### Dependence of the mean nearest-neighbour distance of Li3Sb (P6_3/mmc) on biaxial strain in the (0001) plane

For Li3Sb (P6_3/mmc), the biaxial strain in the (0001) plane is sought at which the mean nearest-neighbour distance equals 2.6695 Å within 0.0030 Å. All runs use LDA in Quantum ESPRESSO. Calculations are available only at the following settings: 0, +1.2, +2.4 and +3.6 %.

The first run, at +3.6 %, gives 2.6865 Å.
So far the result is too high, and stretching a crystal usually moves its atoms apart. The search therefore moves to +2.4 %, which gives 2.6679 Å.
That result meets the target of 2.6695 Å within the tolerance, so no further runs are needed.